**Search among crystals that contain sodium for a target band gap**

Objective: identify which of 10 crystals that contain sodium has a band gap of 4.2 eV, within 0.1 eV. The band gap is calculated for one candidate at a time with r2SCAN in GPAW.

The candidates and their volume per atom, as obtained in earlier calculations:

| candidate | volume per atom (Å³) |
|---|---|
| Rb3NaH4 (Fmm2) | 24.0 |
| NaAgBr2 (R-3m) | 25.4 |
| Na2Se (Pn-3m) | 40.7 |
| CsKNa2Se2 (P-4m2) | 36.2 |
| KNaH2 (P4/mmm) | 18.4 |
| CsNa2P (Heusler) | 27.2 |
| NaLaZrHfO6 (I-4) | 13.4 |
| NaLi3Br4 (Pm-3m) | 22.4 |
| NaBi2 (cubic Laves) | 34.4 |
| NaLaHf2O6 (P4/mmm) | 13.7 |

The choice is guided by earlier results for crystals that contain sodium: in these, the band gap is mostly smaller where the volume per atom is larger.

The search begins with NaLaZrHfO6, which gives 4.4 eV. The value is too high. NaLaHf2O6, with its larger volume per atom of 13.7 Å³, is calculated next and yields 4.1 eV. The search is complete: the crystal sought has been identified after two runs.